The question is at which biaxial strain in the (001) plane the volume per atom of CePd2Si2 (I4/mmm) reaches 16.65 Å³, within 0.02 Å³. Calculations with PBEsol in VASP answer it. Runs are available only at the following settings: -2.4, -1.6, -0.8 and 0 %.

The search starts at 0 %. The value there is 17.06 Å³. The value so far is too high. It is known that stretching a crystal usually gives it more volume. The next setting is chosen on the side this points to. That setting is -0.8 %. It gives 16.93 Å³. The last two runs define a straight line. It meets the target at about -2.52 %. At -2.4 %, the nearest setting, the value is 16.66 Å³. The tolerance is met. The search is complete after three runs.